## Finding the wanted net spin moment per atom among crystals of space group P4/mmm

The task is to find, among 9 crystals of space group P4/mmm, a crystal with a net spin moment per atom of 1.892 μB, to within 0.070 μB. Each candidate is calculated separately with PBE in VASP. All structures had been relaxed beforehand with PBEsol. Earlier calculations give the density of states at the Fermi level for every candidate. These values are collected in the following table.

| candidate | DOS at the Fermi level (states/eV per atom) |
|---|---|
| Mn2FeCo | 0.8 |
| Ca2TiCrO6 | 0.3 |
| VPb2BiO6 | 0.1 |
| Ca2TiMnO6 | 0.1 |
| Fe4Co4CN | 1.1 |
| VPb2SbO6 | 0.3 |
| Co4Ni4CN | 1.2 |
| MnFe2Co | 1.0 |
| Mn2FeNi | 0.9 |

Earlier results for crystals of space group P4/mmm suggest a rule. Those with a higher density of states at the Fermi level mostly show a larger net spin moment per atom, and this steers the choice. First we calculate Mn2FeCo: the net spin moment per atom is 1.748 μB. Since the value is below the target, the next choice is Mn2FeNi, whose density of states at the Fermi level is higher at 0.9 states/eV per atom. The result is 1.863 μB. This crystal is the one that was looked for, and the search ends.